The aim of this search is to find which of 12 films that contain magnesium has an electron affinity of 4.71 eV, within 0.10 eV. The electron affinity is calculated with WC in SIESTA for one candidate at a time. Earlier calculations provide the band gap of each candidate, and the table below summarises them.

| candidate | crystal structure | film | band gap (eV) |
|---|---|---|---|
| MgO(001) | – | 10 Å, Mg at the surface | 4.0 |
| MgZn3O4(10-10) | – | 11 Å, Mg at the surface | 1.4 |
| Mg2Zn2SeS3(11-20) | P3m1 | 5.9 Å | 2.9 |
| Mg2Cd3O5(110) | – | 9 Å, Mg at the surface | 0.9 |
| Mg2PbSe3(001) | – | 9 Å, Mg at the surface | 0.3 |
| Mg5ZnO6(100) | – | 13 Å, Mg at the surface | 3.4 |
| Mg3Ge2O5(001) | – | 10 Å, Ge at the surface | 2.0 |
| MgGeSb2(11-20) | P3m1 | 4.4 Å | 0.8 |
| MgZn2N2(11-20) | P-3m1 | 9.9 Å | 0.4 |
| Mg3ZnCd2O6(100) | – | 13 Å, Cd at the surface | 0.5 |
| MgSnN2(11-20) | P-6m2 | 3.7 Å | 0.4 |
| Mg3ZnSn2O6(100) | – | 13 Å, Sn at the surface | 1.7 |

Earlier results suggest a useful rule for films that contain magnesium: where the band gap is larger, the electron affinity is mostly smaller. The search followed this rule in choosing candidates.

The first candidate is MgZn2N2(11-20), and its electron affinity comes out as 3.77 eV. With the result too low, Mg2PbSe3(001) is chosen next for its smaller band gap of 0.3 eV. It gives 4.71 eV. This crystal is therefore the one that was sought, found after two runs.